Which strain along [11-20] under uniaxial stress gives the target volume per atom for AlGa2In3N6 (P3m1)

The target was a volume per atom of 13.047 Å³ for AlGa2In3N6 (P3m1), with a tolerance of 0.020 Å³, and the setting to find was the strain along [11-20] under uniaxial stress. All runs used PBEsol in VASP 6.6.1. Only the settings -3, -1.5, 0, +1.5 and +3 % were available for runs, so I could not check anything in between.

The starting point was 0 %, and the run there gave 13.242 Å³.

With the result too high, I used the fact that stretching a crystal usually gives it more volume to pick the side of the next step. -3 % gave 13.055 Å³.

That was within the tolerance of the target, so the search stopped there.